At which share of Nb replaced by Ta does the band gap of NbAlO4 (Cmmm) reach 3.456 eV, within 0.020 eV? I answered this with HSE06@PBE calculations in GPAW. Before these calculations, the structures had been relaxed with r2SCAN. Runs are possible at 0, 25, 50, 75 and 100 % and at no other settings.

The first run, at 75 %, gives 3.639 eV. The value is above the target. To see which direction lowers it, I ran 50 % next and got 3.546 eV. The linear estimate from the last two points is about 26 %. I ran the closest available setting, 25 %, and got 3.461 eV. That is close enough to 3.456 eV, so I ended the search here.